This search concerns Hf3Ti2MoN6 (Pm) and its volume per atom. The target is 10.23 Å³, with a tolerance of 0.02 Å³. The setting to vary is the biaxial strain in the (010) plane, and the runs use PBEsol in VASP. Calculations are available only at -2.4, -1.6, -0.8 and 0 %.

The first run is at 0 %. It gives 10.45 Å³.

At this point the value is too high. The relevant fact is that stretching a crystal usually gives it more volume. This points to −0.8 % as the next setting. The run gives 10.34 Å³.

Drawing a straight line through the last two results gives about −1.60 % for the target. The nearest setting available is −1.6 %. It yields 10.24 Å³.

This is within the tolerance of the target. The search stops here.

The table below lists all runs described above, in the order in which they were made.

```
strain (%)	volume per atom (Å³)
0	10.45
-0.8	10.34
-1.6	10.24
```